### The formation energy of crystals that contain molybdenum: a targeted search

Among 9 crystals that contain molybdenum, we seek one whose formation energy equals −1.09 eV/atom within 0.07 eV/atom. The formation energy is computed with LDA in VASP, for a single candidate per run.

The table below lists the mean nearest-neighbour distance of each candidate, known from earlier calculations.

```
candidate,mean nearest-neighbour distance (Å)
Li2ZrMoO6 (R-3),1.929
Pt5Mo (P-62m),2.732
TaNbNiMo3 (Cmm2),2.586
Mn2MoSnO7 (Cm),1.884
Ta2GaMo (Heusler),2.746
NbWMo (P-3m1),2.736
LuMo6S8 (R-3),2.408
TaMoN2 (P-6),2.044
MoSi2 (P6_222),2.543
```

For crystals that contain molybdenum, earlier results indicate that the formation energy is mostly higher when the mean nearest-neighbour distance is larger. The next candidate is chosen with this in mind. We begin with Pt5Mo. Result: −0.19 eV/atom. That is too high, so a crystal with a smaller mean nearest-neighbour distance is next: LuMo6S8, with a mean nearest-neighbour distance of 2.408 Å. It gives −1.08 eV/atom. This crystal is therefore the one we were looking for, and the search ends after two runs.